The goal is a mean nearest-neighbour distance of 2.1762 Å for KLaHf2O6 (Fm-3m), give or take 0.0020 Å. The question is what pressure gets there. We use r2SCAN+D3(BJ) calculations in the unnamed plane-wave code to find out. Runs were possible at a fixed set of settings only. These were 0, 3, 6, 9 and 12 GPa.

At 3 GPa, the calculation gives 2.2078 Å. The search tries 6 GPa next and gets 2.1969 Å. The reason for this choice is simple. The value was too high, and pressure usually brings the atoms closer together. A linear estimate from the last two results points to about 11.7 GPa. We run the closest setting, 12 GPa, and get 2.1771 Å. The value is within the tolerance. No further runs are needed.